This search seeks the pressure for which the band gap of CdTiO3 (R-3) equals 2.90 eV within 0.01 eV. All runs are LDA calculations in CP2K. The structures were not relaxed with the method used here but with r2SCAN. Only the settings 0, 2, 4, 6 and 8 GPa are available for calculation.

A first calculation at 0 GPa gives 2.86 eV.

At the starting setting, which lies at one end of the range, the value came out too low. All remaining candidates lie on one side of this setting. Of these, 4 GPa was run next. Its result is 2.93 eV.

A linear estimate from the last two runs places the target near 2.3 GPa. The run at 2 GPa, the nearest available setting, gives 2.90 eV.

The deviation from 2.90 eV is within the tolerance. In total, the search took three runs.